Here the task is to find, among 13 films with (001) faces that contain oxygen, a crystal with an ionisation energy of 7.374 eV, within 0.100 eV. The ionisation energy is calculated in SIESTA with LDA, candidate by candidate. For each candidate the mean nearest-neighbour distance is already known from earlier work of this kind and appears in the table that follows.

```
candidate       crystal structure                     film  mean nearest-neighbour distance (Å)
Mg2ZnCdO4(001)                  –  12 Å, Cd at the surface                               2.0912
NbInO4(001)                  P2/c                   10.3 Å                               1.9291
MgO(001)                rock salt                   12.6 Å                               2.0842
TiO2(001)                    C2/m                    6.3 Å                               1.8420
ZrTiO4(001)                I4_1/a                   10.4 Å                               1.8749
Hf3V2O10(001)                   –    8 Å, V at the surface                               1.8908
SnO2(001)                  rutile                    4.8 Å                               1.9829
HfSO(001)                   P2_13                    8.4 Å                               2.1248
MgZnO2(001)                     –  12 Å, Zn at the surface                               2.0431
Hf3Si2O10(001)                  –   8 Å, Si at the surface                               1.8194
HfO2(001)                       –   8 Å, Hf at the surface                               1.9822
MgGeO3(001)                  Pnma                    9.9 Å                               1.9022
SiO2(001)                  rutile                    4.0 Å                               1.6534
```

Among films with (001) faces that contain oxygen, a larger mean nearest-neighbour distance has mostly gone together with a lower ionisation energy in earlier results, and the choice of candidates follows this trend. The search starts with SnO2(001), which gives 6.363 eV. To raise the value, a crystal with a smaller mean nearest-neighbour distance is needed. TiO2(001), with 1.8420 Å, gives 7.031 eV. By a linear estimate, a mean nearest-neighbour distance of about 1.7697 Å should meet the target. Among the remaining crystals, Hf3Si2O10(001) lies nearest with 1.8194 Å. Its result is 7.368 eV. This crystal is therefore the one sought, and the search ends.